# Which biaxial strain in the (001) plane gives Sn2OF2 (C2/m) the in-plane stress we want

The task is to find the biaxial strain in the (001) plane at which Sn2OF2 (C2/m) has an in-plane stress of 0.318 GPa, within 0.030 GPa. I use rev-vdW-DF2 calculations in VASP 6.6.1 for it. The available runs cover -1, -0.5, +0.5 and +1 %, with nothing in between.

The first result, at -1 %, is -0.330 GPa. The value so far is too low. Since more stretching needs more tensile stress, I move to -0.5 %, which gives -0.158 GPa.

From the last two runs, a linear estimate gives about +0.88 %. The nearest available setting is +1 %, and there I get 0.311 GPa. It falls within the tolerance, which ends the search after three runs.